**A target formation energy among crystals that contain titanium**

The question here is which of 10 crystals that contain titanium has a formation energy of -0.3850 eV/atom, within 0.0600 eV/atom. The formation energy is calculated with PET-MAD-S 1.6 in UPET, one candidate at a time. For each candidate, the mean nearest-neighbour distance from earlier calculations is as follows.

| candidate | mean nearest-neighbour distance (Å) |
|---|---|
| Zr2TiSnS8 (C2/m) | 2.50 |
| Hf2TiCN2 (Pm) | 2.22 |
| HfTiPC (P3m1) | 2.31 |
| TiAl6Mo (Cmmm) | 2.68 |
| HfTi2MoN4 (P3m1) | 2.14 |
| TiAl4Mo (Amm2) | 2.67 |
| HfTiN2 (C2) | 2.16 |
| ZrTi3N4 (C2/m) | 2.12 |
| HfTi2MoN4 (Pmm2) | 2.15 |
| TiZn (CsCl type) | 2.71 |

In earlier results for crystals that contain titanium, the formation energy was mostly higher when the mean nearest-neighbour distance was larger. The next candidate is chosen with this in mind.

For the first candidate, Hf2TiCN2, the formation energy comes out as -1.7015 eV/atom. The value lies below the target. The next candidate, TiZn, has a larger mean nearest-neighbour distance of 2.71 Å and yields -0.2301 eV/atom. A linear estimate from the last two results points to a mean nearest-neighbour distance of about 2.66 Å. The closest candidate left is TiAl4Mo, at 2.67 Å. It gives -0.3548 eV/atom. This is the crystal we were looking for, and the search ends here.